The task is to find the strain along [001] under uniaxial stress at which the minimum direct gap of Si2N2O (Cmc2_1) reaches 5.50 eV, within 0.01 eV. PBEsol+D3(BJ) calculations in SIESTA provide the answer. The available runs cover -1, 0, +1 and +2 % and no settings in between.

At +1 %, the first run yields 5.36 eV. That is too low, and one run does not show which way to go, so the second run uses +2 %. It gives 5.27 eV. A linear estimate from the last two results points to roughly −0.6 %, so the next run goes to −1 %, the closest available setting, and returns 5.50 eV. The result lies within the tolerance, which ends the search after three runs.